Searching crystals of space group R3 for a chosen maximum zone-centre phonon frequency without LO shift

This part looks for a crystal among 10 crystals of space group R3 whose maximum zone-centre phonon frequency without LO shift is 528.89 cm⁻¹, with a tolerance of 6.00 cm⁻¹. Candidates are calculated one after the other with SevenNet-l3i5, using SevenNet. Earlier calculations give the mean nearest-neighbour distance for every candidate, as shown in the following table.

```
candidate,mean nearest-neighbour distance (Å)
TiAlBi2O6,2.0202
MgZnSn2O6,2.0612
AlGaIn2O6,1.9810
ScAlO3,1.9551
Cd2GeSnO6,2.0134
MgZnGe2O6,1.9236
Sc3AlO6,1.9904
Co3PtSi4,2.3563
MgZnSi2O6,1.8316
ZnCdGe2O6,1.9516
```

Among crystals of space group R3, the maximum zone-centre phonon frequency without LO shift has mostly been found to decrease as the mean nearest-neighbour distance becomes larger in earlier results, so this helped decide which candidate to try next.

1. Starting with ScAlO3, the maximum zone-centre phonon frequency without LO shift comes out as 676.79 cm⁻¹.
2. This is too high, so the next candidate has a larger mean nearest-neighbour distance: MgZnSn2O6, with 2.0612 Å. It gives 596.55 cm⁻¹.
3. The result lies above the target, so Co3PtSi4 is tried next, as its mean nearest-neighbour distance is larger (2.3563 Å). It gives 388.02 cm⁻¹.

At this point the search has to end. The results so far, read together with the rule we followed, point to a mean nearest-neighbour distance somewhere between 2.0612 Å and 2.3563 Å, but there is no candidate left to try in that interval. Of the three runs, the one for MgZnSn2O6 came nearest, giving 596.55 cm⁻¹.